### Locating the biaxial strain in the (001) plane that yields a desired in-plane stress for Nb2O5 (C2/m)

This section locates the biaxial strain in the (001) plane at which the calculated in-plane stress of Nb2O5 (C2/m) equals -3.94 GPa, within 0.80 GPa. All runs use LDA in SIESTA 5.4.2. Calculations are available only at -2, -1, +1 and +2 %.

At -2 %, the initial calculation yields -8.26 GPa. +1 % is chosen next because the value is too low and more stretching needs more tensile stress. This run gives 4.45 GPa.

From a straight line through the last two runs, the target lies near -1.0 %. Running at the nearest setting, -1 %, yields -4.30 GPa. This value falls inside the tolerance, which concludes the search.

The table below summarizes every run in chronological order.

| strain (%) | in-plane stress (GPa) |
|---|---|
| -2 | -8.26 |
| 1 | 4.45 |
| -1 | -4.30 |